Among 10 films with (111) faces that contain lanthanum, we look for one whose density of states near the Fermi level comes to 1.711 states/eV per atom, allowing 0.040 states/eV per atom either way. We calculate the density of states near the Fermi level with PBEsol in VASP, one crystal at a time.

The following table gives one value per candidate: its mean nearest-neighbour distance, as found in earlier calculations.

| candidate | crystal structure | film | mean nearest-neighbour distance (Å) |
|---|---|---|---|
| La3Mg(111) | – | 12 Å, La at the surface | 3.43 |
| LaTl3(111) | Cu3Au type | 11.1 Å | 3.32 |
| La2MnAl3Ga3(111) | – | 10 Å, Al at the surface | 2.62 |
| La2MnGa3Ge3(111) | – | 10 Å, Ge at the surface | 2.67 |
| La(111) | fcc | 11.8 Å | 3.51 |
| LaInPb2(111) | – | 8 Å, Pb at the surface | 3.29 |
| La2MnGa6(111) | Fm-3m | 5.1 Å | 2.61 |
| LaIn3(111) | – | 8 Å, In at the surface | 3.20 |
| La2MnGa3Cd3(111) | – | 10 Å, Cd at the surface | 2.70 |
| LaB6(111) | Pm-3m | 9.5 Å | 1.83 |

Earlier results for films with (111) faces that contain lanthanum show that those with a larger mean nearest-neighbour distance mostly have a higher density of states near the Fermi level as well. We can use this to guide our choice among the candidates.

The first candidate is La3Mg(111). Its density of states near the Fermi level comes out as 1.450 states/eV per atom. Since the value is too low, a crystal with a larger mean nearest-neighbour distance is chosen next. This is La(111), with 3.51 Å, and it gives 1.721 states/eV per atom. This falls within the tolerance, so the search is complete after two runs, and this crystal is our answer.